To establish the strain along [100] under uniaxial stress that gives HfTiN (Cmmm) a density of 9.678 g/cm³ (tolerance 0.005 g/cm³), a series of r2SCAN calculations was performed with VASP 6.6.1. Runs are available at -1.5, -1, -0.5 and 0 % and at no other settings.

At -1 %, the initial run gave a value of 9.712 g/cm³.

It is known that stretching a crystal usually lowers its density. With the current value too high, the search moved to -0.5 %, where the result was 9.681 g/cm³. With this value inside the tolerance, the search was concluded.